Sought: a crystal among 14 crystals that contain chlorine whose band gap is 2.553 eV, within 0.200 eV. The band gap is obtained with PBEsol in Quantum ESPRESSO 7.5, for one candidate at a time.

For each candidate, the formation energy had already been calculated. These values are collected in the table below.

| candidate | formation energy (eV/atom) |
|---|---|
| Cs4I3Cl (Im-3m) | −1.76 |
| K4ICl3 (Pm-3m) | −1.86 |
| La6In8ICl (I4/m) | −0.88 |
| Sr2BN2Cl (R-3m) | −1.55 |
| RbBa2PCl2 (P-6m2) | −1.71 |
| Cs2PtCl4 (P4/mmm) | −1.43 |
| BaCl2 (fluorite) | −2.65 |
| Rb2SnBr4Cl2 (I4/mmm) | −1.43 |
| Ni2PCl (P3m1) | −0.18 |
| CsRbGe2Cl6 (P4/mmm) | −1.38 |
| Ba2PCl (R-3m) | −1.71 |
| KAgCl2 (P4/mmm) | −1.13 |
| KFeCl3 (Pnma) | −1.25 |
| BaSrCl2F2 (R-3m) | −3.05 |

The choice was guided by earlier results for crystals that contain chlorine, in which the band gap is mostly smaller where the formation energy is higher.

1. First, Cs2PtCl4 is calculated, giving a band gap of 2.093 eV.
2. The last value lies below the target. Moving to a lower formation energy, Sr2BN2Cl (−1.55 eV/atom) is calculated, and 2.424 eV is obtained.

The target 2.553 eV is thereby met, so this crystal was taken as the one looked for.